Using SevenNet-l3i5 in SevenNet 0.13.0, we searched for the strain along [11-20] under uniaxial stress at which HgS (P6_3mc) has a volume per atom of 27.16 Å³, within 0.01 Å³. Only -2, -1, 0, +1 and +2 % are available as settings for the runs.

At +2 %, the result is 27.22 Å³. The current result is too high. Because stretching a crystal usually gives it more volume, the search moved to +1 %, which gave 27.16 Å³. The result is close enough to 27.16 Å³, so no further runs were needed.